We searched 14 crystals of space group C2 for one with a band gap of 3.77 eV, within 0.10 eV, calculating the band gap of each candidate in turn with LDA in VASP 6.6.1. The geometries came from an earlier relaxation with PBE.

The known mean atomic mass of each candidate is given below.

<table>
<tr><th>candidate</th><th>mean atomic mass (u)</th></tr>
<tr><td>Ge3Se2O4</td><td>49</td></tr>
<tr><td>Ti2Si3Ge</td><td>42</td></tr>
<tr><td>Hf2CN</td><td>96</td></tr>
<tr><td>TiSiO4</td><td>23</td></tr>
<tr><td>ScTaGe2Pb2</td><td>131</td></tr>
<tr><td>ScAlGa2In4N8</td><td>49</td></tr>
<tr><td>ScAlSi2O7</td><td>22</td></tr>
<tr><td>Si3Ge</td><td>39</td></tr>
<tr><td>MgZn3Cd2O6</td><td>45</td></tr>
<tr><td>Na4ZrCO6</td><td>24</td></tr>
<tr><td>Si3GeC2</td><td>30</td></tr>
<tr><td>Si2SnO6</td><td>30</td></tr>
<tr><td>V2MnCdO7</td><td>35</td></tr>
<tr><td>ScInSi2O7</td><td>30</td></tr>
</table>

The choice of the next candidate followed earlier results for crystals of space group C2, in which a higher mean atomic mass was mostly accompanied by a smaller band gap.

The calculation for the first candidate, ScInSi2O7, gave 3.33 eV. The value fell short of the target, so the search turned to a crystal with a lower mean atomic mass, ScAlSi2O7 at 22 u. The result was 4.45 eV. With the result too high, we chose Na4ZrCO6, whose mean atomic mass of 24 u was higher. Its calculation gave 3.25 eV. That was too low, so a crystal with a lower mean atomic mass came next: TiSiO4, whose mean atomic mass was 23 u. It gave 3.71 eV. This was the crystal in question, found after four runs.